For CaZn2Cu3 (Cmmm) I wanted the biaxial strain in the (010) plane at which the density reaches 6.21 g/cm³, within 0.01 g/cm³. I searched for it with PBE calculations in Quantum ESPRESSO. The available settings are -3, -2, -1 and 0 %. No runs are possible between or beyond these values.

The search began at −1 %, with a result of 6.26 g/cm³.

The current value is too high. Stretching a crystal usually lowers its density, so I chose 0 % as the next setting. It gave 6.21 g/cm³. Since this lies within the tolerance, no further runs were needed. The search took two runs in total.